The question addressed here is at which biaxial strain in its plane the band gap of Pt3SeS5 (single layer) comes to 1.58 eV, allowing a deviation of 0.01 eV. Calculations with PBEsol, run in GPAW, are used to answer it. Runs can be carried out at 0, +0.75, +1.5 and +2.25 % and at no other settings.

The first run, at 0 %, gives 1.69 eV. The search began at one end of the settings, where the result turned out too high. Only one direction was left open after that, and the following run, at +1.5 %, gave 1.58 eV. The result falls within the tolerance around the target 1.58 eV, which ended the search after two runs.